We want the pressure that brings the density of Sr2HfPbO6 (Fm-3m) to 7.641 g/cm³. A deviation of up to 0.010 g/cm³ is accepted. The runs use PBEsol, in VASP. Only a fixed set of settings is allowed: 0, 1.5, 3 and 4.5 GPa.

To begin, we take 0 GPa. This yields 7.594 g/cm³.

The current value is too low. It is known that pressure raises the density. This points towards 1.5 GPa, which gives 7.668 g/cm³.

The target of 7.641 g/cm³ lies between the results for 0 GPa and 1.5 GPa. These are neighbouring settings. Neither result is within the tolerance. The closest is 1.5 GPa, at 7.668 g/cm³. A straight line between the two reaches the target at about 1.0 GPa.